## Which of the crystals of space group C2/m has the mean nearest-neighbour distance we are after

The question was which of 11 crystals of space group C2/m has a mean nearest-neighbour distance of 2.87 Å, within 0.03 Å. I calculated the mean nearest-neighbour distance one candidate at a time with r2SCAN+D3(BJ) in the unnamed code. Here are the known values of the mean atomic mass for all the candidates.

```
candidate   mean atomic mass (u)
Sb2Te3                     125.3
AlGa2Ag3O6                  48.8
Lu3InN4                     87.0
Sb2S3                       67.9
ZrZnO3                      40.9
La2AlGaO6                   47.1
Sb2Se3                      96.1
ZnCuO2                      40.2
BiSbSe3                    113.5
Hf3SnSe2S6                  83.7
TiSn2Te2S4                  74.3
```

To choose, I relied on what earlier results show for crystals of space group C2/m: where the mean atomic mass is higher, the mean nearest-neighbour distance is mostly larger too.

Starting with BiSbSe3, I got a mean nearest-neighbour distance of 2.68 Å. To bring the value up, I chose Sb2Te3, with a higher mean atomic mass of 125.3 u, and it gave 2.85 Å. That puts it within the tolerance, so I stopped the search with this crystal.